This memo describes a search for the biaxial strain in the (0001) plane at which ScInN2 (P3m1) has a mean nearest-neighbour distance of 2.103 Å, within 0.001 Å. Each run is a calculation with PET-OMAD-S in UPET. The available settings are limited to -3, -2, -1 and 0 %, and no runs are possible between or beyond them.

Starting at 0 %, the calculation gives 2.108 Å. With the result too high, the choice of the next setting follows from the fact that stretching a crystal usually moves its atoms apart. Running −2 % gives 2.095 Å.

From the last two runs, a linear estimate places the target near −0.8 %. The run at −1 %, the nearest available setting, gives 2.103 Å. That is within the accepted range of the target, so the search finishes here.